The task is to find which of 9 crystals of two elements has a density of 5.9 g/cm³, within 0.2 g/cm³. The density is calculated for one candidate at a time, with PBE in VASP.

The following list gives the known mean atomic mass for all candidates.

```json
[
  {"candidate": "LuF4", "structure": "R3m", "mean atomic mass (u)": 50.19},
  {"candidate": "GaP2", "structure": "Pa-3", "mean atomic mass (u)": 43.89},
  {"candidate": "P3N2", "structure": "R-3m", "mean atomic mass (u)": 24.19},
  {"candidate": "Nb2B", "structure": "antifluorite", "mean atomic mass (u)": 65.54},
  {"candidate": "TiBr", "structure": "CsCl type", "mean atomic mass (u)": 63.89},
  {"candidate": "Mg2As", "structure": "P6/mmm", "mean atomic mass (u)": 41.18},
  {"candidate": "SrTe7", "structure": "Im-3m", "mean atomic mass (u)": 122.60},
  {"candidate": "Mg2Al3", "structure": "P-3m1", "mean atomic mass (u)": 25.91},
  {"candidate": "MgO5", "structure": "P4/mmm", "mean atomic mass (u)": 17.38}
]
```

To decide which candidate to try, we rely on earlier results for crystals of two elements, in which those with a higher mean atomic mass mostly also have a higher density.

Beginning with GaP2, we find a density of 4.0 g/cm³. The result is too low, so we pick TiBr, which has a higher mean atomic mass of 63.89 u. Its calculation gives 6.0 g/cm³. This crystal satisfies the target of 5.9 g/cm³, which ends the search.